## Searching over thickness of a film with (110) faces for a target work function in TaVC2 (P4/mmm)

Using PBEsol in the unnamed plane-wave code, I searched for the thickness of a film with (110) faces that brings the work function of TaVC2 (P4/mmm) to 3.828 eV, within 0.010 eV. Runs can be done at 4.3, 6.5, 8.6 and 10.8 Å and at no other setting.

The first run, at 4.3 Å, gave 3.659 eV. My first run used a setting at one end of the available range, and its value was already too low. That left only the settings on one side, so I ran 8.6 Å next, which gave 3.874 eV. The target is enclosed by the results at 4.3 Å and 8.6 Å, so the next run was at 6.5 Å. That gave 3.825 eV. Since this lies within the tolerance, no further runs were needed. The search took three runs in total.

I collect all the runs from this section in the following table, in the order in which they were made.

```
thickness (Å),work function (eV)
4.3,3.659
8.6,3.874
6.5,3.825
```